Matching the band gap of ZnAlInTe2S2 (C2) to a goal through the biaxial strain in the (100) plane

Using B3LYP in PySCF, we look for the biaxial strain in the (100) plane that brings the band gap of ZnAlInTe2S2 (C2) to 2.096 eV, with a tolerance of 0.007 eV. The atomic positions and cell shapes were relaxed in advance, using r2SCAN. The available settings are limited to -1.6, -0.8, 0, +0.8 and +1.6 %.

We start at 0 % and get 2.137 eV. Since the value is too high and one run shows no direction, we add a run at -0.8 %. It comes out at 2.166 eV. Drawing a straight line through the last two results, we expect the target near +1.13 %. We take the closest available setting, +0.8 %, and get 2.098 eV. This lies within the tolerance around the target of 2.096 eV, and the search stops after three runs.